Aim: a crystal among 11 crystals of space group Cm with a density of 4.972 g/cm³, within 0.050 g/cm³. Method: MS2 in GPAW 26.7.0, one candidate at a time.

I use the known mean atomic mass of each candidate, given in this table:

```
candidate	mean atomic mass (u)
Si7Ge8C	49.35
Cd4TeSeS2	90.04
Mg4TeSeS2	45.99
Zn4TeSeS2	66.53
Si3Ge2PbC2	57.59
Si3Ge2SnC2	46.53
AlGa2Sb2As	80.81
Si5Ge3Sn4	69.43
GaAlAs2	61.64
AlGaInSb2As	88.33
Hg4TeSeS2	134.13
```

Among crystals of space group Cm, a higher mean atomic mass has mostly gone with a higher density in earlier results. I let this guide my choice.

1. For the first candidate, AlGaInSb2As, the result is 5.140 g/cm³.
2. With the result above the target, I go to a lower mean atomic mass and calculate AlGa2Sb2As (80.81 u). It gives 5.012 g/cm³.

This is the crystal sought. The search is complete.